Search over strain along [010] under uniaxial stress for a wanted volume per atom of Mo5SiB2 (I4/mcm)

Using UPET with PET-OMat-S, the search determines the strain along [010] under uniaxial stress at which the volume per atom of Mo5SiB2 (I4/mcm) equals 12.658 Å³, within a tolerance of 0.005 Å³. No runs can be made between the listed settings, which are -0.75, 0, +0.75 and +1.5 %.

The search begins at +1.5 %, where the calculation gives 12.764 Å³. The value obtained so far is too high. Because stretching a crystal usually gives it more volume, the search moves to +0.75 %, which gives 12.729 Å³. Drawing a straight line through the two most recent results puts the target near −0.77 %, so the next run uses the closest available setting, −0.75 %, and obtains 12.659 Å³. Since the result falls inside the tolerance, the search is complete after three runs.

All of these runs are collected in the following table, in the sequence in which they were carried out.

```
strain (%)  volume per atom (Å³)
1.5                       12.764
0.75                      12.729
−0.75                     12.659
```